Finding a crystal with a target formation energy among crystals that contain vanadium

Among 15 crystals that contain vanadium, I looked for one with a formation energy of −0.7641 eV/atom (within 0.1000 eV/atom), calculating candidates one by one with PBE in SIESTA.

The volume per atom of each candidate is known from earlier calculations and is listed below.

```
candidate  structure  volume per atom (Å³)
VWSi4         P4/mmm                 13.34
NbVAsP          Imm2                 15.75
TiV3O8          P2/m                 10.19
VC         rock salt                  9.04
NbV2N3         P-62m                 10.24
TaVAl2O8          Cm                 11.61
VMo4            Fmmm                 15.40
VCo2MoP4       P-6m2                 13.07
Zr2Ti2VN5       R-3m                 10.50
ZrVS8           P422                 19.04
NbV        CsCl type                 15.97
TiNbVN3         C2/m                  9.83
TaNbVC3         P3m1                 10.58
V3Al3N8          P-6                 12.75
Ta2VSi6         C222                 14.15
```

Earlier results for crystals that contain vanadium show that those with a larger volume per atom mostly also have a higher formation energy, and this is used to guide the choice of candidates.

The first candidate is NbV2N3, with a calculated formation energy of −1.2938 eV/atom. The value is too low. Moving to a larger volume per atom, the next candidate was TaVAl2O8, with 11.61 Å³, and it gave −2.7854 eV/atom. The rule of thumb failed for TaVAl2O8, whose result lies further from the target. Clearly the volume per atom is not the only influence. Since the result is below the target, I chose a crystal with a larger volume per atom, namely ZrVS8 (19.04 Å³), which gave −0.7930 eV/atom. The result agrees with −0.7641 eV/atom, which identifies this crystal as the one sought.